## Target density within crystals that contain aluminium: candidate search

Which of 12 crystals that contain aluminium has a density of 4.205 g/cm³, within 0.200 g/cm³? Candidates are calculated one after another with PBE in VASP.

The following table gives the mean atomic mass of each candidate, known in advance.

```
candidate   structure  mean atomic mass (u)
AlB2P3           P3m1                  23.6
Al3SbP2          P3m1                  44.1
Ta3Al4C6         R-3m                  55.6
AlGaIn2P4          Pc                  56.3
AlGa5Sb6         C222                  92.2
Al3CuPtRh        P4mm                  73.7
Al4AsP3          Amm2                  34.5
Al2AsP             Cm                  40.0
Al3SbN2          P3m1                  38.5
YScAl2O6         P3m1                  28.4
Mn6AlSi          Pm-3                  48.1
AlGa2InAs4      P-42m                  72.6
```

For crystals that contain aluminium, earlier calculations indicate that the density is mostly higher where the mean atomic mass is higher. Candidates are selected with this in mind. First, Mn6AlSi is calculated. Its density is 7.117 g/cm³. The result is too high. YScAl2O6, whose mean atomic mass is lower at 28.4 u, follows and gives 4.255 g/cm³. This crystal is therefore the one that was sought, and the search ends.